Setting the density of ScN (rock salt) by strain along [110] under uniaxial stress

The aim is to find the strain along [110] under uniaxial stress at which ScN (rock salt) has a density of 4.443 g/cm³ to within 0.005 g/cm³, using AM05 in SIESTA 5.4.2. Only -3.6, -2.4, -1.2 and 0 % can be used as settings for the runs.

We started at 0 %, which gives 4.372 g/cm³. So far the result is too low, and stretching a crystal usually lowers its density. That points to -1.2 %, which gives 4.406 g/cm³. Linearly, the target should lie near -2.5 %. The closest setting available is -2.4 %, and it gives 4.441 g/cm³. That meets the tolerance, and the search finishes after three runs.

The full sequence of runs is set out below in the order in which they were made.

| strain (%) | density (g/cm³) |
|---|---|
| 0 | 4.372 |
| -1.2 | 4.406 |
| -2.4 | 4.441 |